Among 11 crystals that contain iridium, we look for a density of states near the Fermi level of 1.33 states/eV per atom, give or take 0.04 states/eV per atom. The candidates are calculated one after another using TPSS in VASP 6.6.1. All calculations start from structures relaxed earlier with PBEsol. The table below gives the known mean atomic mass of each candidate.

| candidate | structure | mean atomic mass (u) |
|---|---|---|
| PtIrMo6 | Pm-3 | 120.4 |
| Nb2NiIrSi2 | R-3m | 82.1 |
| CaIr2 | cubic Laves | 141.5 |
| IrO2 | rutile | 74.7 |
| Al4CoCu2Ir | P4mm | 60.8 |
| GaCu2Ir | Heusler | 97.3 |
| CoIr | R-3m | 125.6 |
| Co2RhIr | Cm | 103.2 |
| IrRu5 | P-6m2 | 116.3 |
| Co2Pd2IrSi5 | P4mm | 66.3 |
| ZrIr3 | Cu3Au type | 167.0 |

Earlier results for crystals that contain iridium show that those with a higher mean atomic mass mostly have a higher density of states near the Fermi level. We use this to guide the choice.

1. First up is Co2Pd2IrSi5. Its density of states near the Fermi level is 0.56 states/eV per atom.
2. We need to go up, so we try a higher mean atomic mass: CoIr at 125.6 u, which gives 1.31 states/eV per atom.

That lies close enough to 1.33 states/eV per atom, so this is the crystal the search was meant to find.